Here's the question. At what share of Si replaced by Ge does the mean nearest-neighbour distance of SiC (zinc blende) reach 1.9663 Å, within 0.0040 Å? We answer it with LDA calculations in GPAW. The choices are 0, 25, 50, 75 and 100 %. Those are the only settings we can run.

The first run is at 75 %, and it gives 1.9184 Å. We're below the target. Which way to move? One run can't say. So we try 25 %, and get 1.8924 Å. Wrong direction. We turn around and try 100 %. Result: 1.9684 Å. That is close enough to 1.9663 Å. The search is done after three runs.